### Matching a wanted band gap within crystals that contain selenium

Among 9 crystals that contain selenium, one with a band gap of 2.214 eV, within 0.090 eV, is sought. Calculations use PBE in FLEUR, for one candidate at a time. A separate relaxation with PBEsol gave the crystal structures used here. The mean atomic mass of each candidate is already known. The table lists it.

| candidate | structure | mean atomic mass (u) |
|---|---|---|
| Sn4TeSe2S | Pmmm | 99.1 |
| TlCu2Se2 | I4/mmm | 97.9 |
| Be4Te3Se | P-4m2 | 62.2 |
| NaSbTeSe | P3m1 | 87.8 |
| AuBiTeSe | R3m | 153.1 |
| Ge4TeSeS2 | Pm | 70.2 |
| K2Se | antifluorite | 52.4 |
| Y2SeO2 | I4/mmm | 57.8 |
| BeSe | zinc blende | 44.0 |

Earlier work on crystals that contain selenium shows a trend. A higher mean atomic mass mostly comes with a smaller band gap. The next candidate is chosen with this in mind. We start with BeSe. The calculated band gap is 2.614 eV. Since the result is too high, Y2SeO2 comes next. Its mean atomic mass of 57.8 u is higher. The calculation gives 2.197 eV. This is the crystal that was looked for. The search took two runs.